To answer at which pressure the mean nearest-neighbour distance of KF (rock salt) reaches 2.512 Å within 0.010 Å, runs with AM05 in SIESTA are carried out. Within this work, runs are possible at 0, 5, 10 and 15 GPa and at no other settings.

Starting at 15 GPa, the calculation gives 2.463 Å. It is known that pressure usually brings the atoms closer together. With the present value too low, the next run therefore uses 5 GPa, which yields 2.577 Å. A straight line through the last two runs reaches the target at about 10.7 GPa. The nearest available setting is 10 GPa, and it gives 2.512 Å. This is within the tolerance, so the search ends here.